### Selecting from crystals that contain tungsten by their minimum direct gaps

The search concerns 12 crystals that contain tungsten, and the goal is a minimum direct gap of 1.641 eV, within 0.030 eV. With LAK in VASP 6.6.1, the candidates are calculated one at a time. The crystal structures had been relaxed beforehand with rev-vdW-DF2. Each candidate's mean atomic mass is known beforehand and appears in the table below.

```
candidate	structure	mean atomic mass (u)
WSiGe2O8	P3	40
W3MoSe8	Pmm2	107
WMoSeS3	R3m	76
WMo3Te2Se6	P3m1	100
WMo3S8	P-6m2	61
WMo3Se8	P-6m2	92
WMoTe2S2	P3m1	100
WSnS4	P-6m2	72
NbReW2Se8	Pmm2	107
W3MoTe8	P-6m2	139
W2Te2SeS	P3m1	122
W3MoSe8	P-6m2	107
```

Among crystals that contain tungsten, a higher mean atomic mass has mostly gone together with a smaller minimum direct gap in earlier results, and the search makes use of this.

The first candidate is WMo3Te2Se6, whose minimum direct gap comes out at 1.062 eV. With the last value too low, WMoSeS3 is taken next, as its mean atomic mass (76 u) is lower. The calculation yields 1.129 eV. Since the value falls short of the target, the search moves to WMo3S8, whose mean atomic mass of 61 u is lower. Its result is 1.648 eV. With this result inside the tolerance, the search among the crystals stops here.